At what pressure does the density of YAs (zinc blende) come to 4.95 g/cm³ (within 0.20 g/cm³)? To find out, we ran PBE calculations in the unnamed code. Runs can only be done at the following settings: -2, -1, 0, 3, 7, 15, 30, 50, 75 and 100 GPa.

We start at 0 GPa and get 4.02 g/cm³.

Given that pressure raises the density, and with the last value too low, the search moves on to 30 GPa. That run gives 5.58 g/cm³.

A straight line through the last two runs reaches the target at about 17.9 GPa. The nearest available setting is 15 GPa, which gives 4.94 g/cm³.

With that, the result is inside the tolerance and no further runs are needed.